Searching among crystals that contain aluminium for a given formation energy

The aim is to identify, among 12 crystals that contain aluminium, one with a formation energy of -0.3006 eV/atom within 0.0500 eV/atom, and to this end the candidates are calculated one at a time with PET-OMAD-S in UPET.

For each of the candidates, the volume per atom is known from previous calculations, as summarised in the table that follows.

```
candidate             volume per atom (Å³)
Al4Ga3In3Sb10 (Pm)                  30.488
MgAlIn3CdS8 (R3m)                   21.612
Al3Cu (C2/m)                        14.708
Al2In2BiSbAs2 (Pmm2)                29.092
Al6AsP5 (Pm)                        20.843
AlGa4P5 (I-4)                       20.180
GaAlP2 (Pmc2_1)                     20.301
YScAlN3 (P2/c)                      11.286
GaAlAs2 (Pm)                        22.826
Sc2Al3GaN6 (Cm)                      9.547
AlGa3SbAs3 (Pmm2)                   24.199
ZrAl2 (Fddd)                        18.446
```

For crystals that contain aluminium, earlier results indicate that a larger volume per atom mostly comes with a higher formation energy. This relation is used to direct the search.

The first candidate is Sc2Al3GaN6, and its formation energy is calculated to be -1.3295 eV/atom. This falls short of the target, and the search therefore turns to a crystal with a larger volume per atom, namely GaAlAs2 (22.826 Å³). Its result is -0.3646 eV/atom. From a straight line through the last two results, the target should correspond to a volume per atom of roughly 23.707 Å³, and the nearest remaining candidate, AlGa3SbAs3 with 24.199 Å³, gives -0.2595 eV/atom. The search therefore ends with this crystal, which matches the target of -0.3006 eV/atom after three runs.